Unnamed-code calculations with HSE06 guide the search. The target is a mean nearest-neighbour distance of 2.496 Å for TiSi (Pnma), within 0.002 Å. We vary the biaxial strain in the (100) plane. We can run the calculation only at -0.8, 0, +0.8 and +1.6 %.

At 0 % the calculation gives 2.467 Å.

Here stretching a crystal usually moves its atoms apart. Our result is too low, so +0.8 % is the sensible next step. It yields 2.481 Å.

Fit a straight line to the last two points. It predicts the target at about +1.66 %. At +1.6 %, the nearest setting, we obtain 2.495 Å.

This lies within the tolerance of the target, so the search ends.